I search 10 crystals that contain tellurium for a density of 6.2 g/cm³, allowing 0.1 g/cm³. One candidate at a time, I compute the density with PET-OMAD-S in UPET 0.3.1. I use the known mean atomic mass of the candidates, given in the following table.

| candidate | mean atomic mass (u) |
|---|---|
| TeSe (C2) | 103.29 |
| ZnPtTeSe (P4/mmm) | 116.76 |
| ZnCdTe2 (P4/mmm) | 108.25 |
| Be3HgTe4 (P-43m) | 92.25 |
| In2SnTe4 (I-4m2) | 122.68 |
| ZnCd3TeSe2S (Amm2) | 90.03 |
| GeBiSbTe4 (I-4m2) | 130.54 |
| Ge3Te2S (I4/mmm) | 84.19 |
| Bi4Te3Se3 (C2) | 145.56 |
| Mg2Zn2TeSe3 (Pm) | 67.99 |

In earlier results for crystals that contain tellurium, the density is mostly higher when the mean atomic mass is higher. This tells me which candidate to try.

I begin with ZnCd3TeSe2S and get a density of 5.5 g/cm³. To bring the value up I need a higher mean atomic mass, so I calculate TeSe (103.29 u) and find 6.2 g/cm³. The result is within the tolerance, so this is the crystal I wanted.